Finding the biaxial strain in the (001) plane at which FeNiPt2 (P4/mmm) reaches a target strain normal to the plane

At which biaxial strain in the (001) plane does the strain normal to the plane of FeNiPt2 (P4/mmm) reach -0.8 %, within 0.2 %? Runs with r2SCAN in VASP answer this. The available settings are -1.5, -0.75, +0.75 and +1.5 %. No other setting can be run.

At +1.5 %, the first calculation gives -1.8 %. It is known that a crystal that is stretched in a plane usually gets thinner across it. Because the current value is too low, the next run used +0.75 % and obtained -0.9 %. That result is within the tolerance, and the search stops after two runs.